The task is to find, among 12 crystals that contain nitrogen, a crystal whose minimum direct gap is 5.3 eV within 0.1 eV. Each candidate is computed in turn with HSE06@PBE in GPAW. Before these calculations, all structures were relaxed with a different method, PBE.

The table gives the known mean atomic mass of the candidates.

| candidate | structure | mean atomic mass (u) |
|---|---|---|
| Cd2SiSnN4 | Pc | 53.5 |
| Al3Ga3In2N8 | Cm | 39.5 |
| YAl5N6 | P3m1 | 25.7 |
| Al5InN6 | R32 | 27.8 |
| GaIn2N3 | Cmc2_1 | 56.9 |
| Ga2In3BN6 | P3m1 | 48.2 |
| AlGa2P2N | Imm2 | 40.4 |
| YAlN2 | I4_1/amd | 36.0 |
| AlN | zinc blende | 20.5 |
| Ge2SiN4 | Pm | 32.8 |
| Al3As2N | I-4m2 | 40.8 |
| Y3SiBrN4 | P-43m | 47.9 |

To guide the choice, we use a trend from earlier results for crystals that contain nitrogen: those with a higher mean atomic mass mostly have a smaller minimum direct gap.

1. The first candidate is GaIn2N3, whose minimum direct gap comes out as 1.1 eV.
2. Too low, then. Next is YAl5N6, whose mean atomic mass of 25.7 u is lower, and it yields 3.9 eV.
3. To bring the value up, the next candidate has a lower mean atomic mass: AlN (20.5 u). It returns 5.3 eV.

Here we have found the crystal in question, and no further run is needed.